## Looking through crystals that contain aluminium for a set density

Among 14 crystals that contain aluminium, we look for a density of 10.68 g/cm³, within 0.20 g/cm³. Calculations with PBE in VASP 6.6.1 handle one candidate at a time. The following table lists the known mean atomic mass of each candidate:

```
candidate  structure  mean atomic mass (u)
Al4GaRu2       P-3m1                  54.3
Al4NiPd3       Im-3m                  60.7
Al2B2As        P-6m2                  30.1
ScAl3P2       P6/mmm                  31.3
Al2Cl           P4mm                  29.8
TaAl4             P1                  57.8
TaAl5          P-62m                  52.6
Al5Rh          F-43m                  39.6
Al2InN3        P-62m                  35.1
Ti3Al2          P4/m                  39.5
AlAu            R-3m                 112.0
Al3SiSe         P3m1                  37.6
Al3BP4         Pm-3m                  27.0
Al6W            P4mm                  49.4
```

Past calculations on crystals that contain aluminium point to a trend. A higher mean atomic mass mostly comes with a higher density. This guides the choice of candidates. First up is Al3BP4, with a result of 2.97 g/cm³. The result falls short. We turn to a crystal with a higher mean atomic mass: AlAu, at 112.0 u. Its result is 10.60 g/cm³. This crystal matches 10.68 g/cm³ closely enough. The search is over.